# Density of states near the Fermi level of Fe2NiPt (P2/m) as a function of strain along [010] under uniaxial stress

The task is to locate the strain along [010] under uniaxial stress for which the density of states near the Fermi level of Fe2NiPt (P2/m) equals 0.868 states/eV per atom, with a tolerance of 0.005 states/eV per atom. All runs use PBEsol in VASP. The crystal structures were relaxed beforehand with PBE. Runs can be carried out at -1.5, 0, +1.5 and +3 %, and at no other settings.

The first run, at 0 %, gives 0.897 states/eV per atom. With the result above the target and no direction yet known, a second run at +1.5 % is needed. It gives 0.934 states/eV per atom. Drawing a straight line through the two most recent results puts the target near -1.2 %. The closest setting that can be used, -1.5 %, yields 0.869 states/eV per atom. Since the target of 0.868 states/eV per atom is met within the tolerance, the search stops here.